The question is which strain along [1-100] under uniaxial stress brings the volume per atom of La2SeCl2F2 (R-3m) to 22.521 Å³, within 0.010 Å³. Calculations with r2SCAN+D3(BJ) in the unnamed code answer it. The available settings are limited to -2.4, -1.2, 0, +1.2 and +2.4 %.

Run 1 at 0 % yields 22.594 Å³. The value is too high. Since stretching a crystal usually gives it more volume, the next setting is -1.2 %, which gives 22.522 Å³. The target was 22.521 Å³. This result is within tolerance, and the search stops here.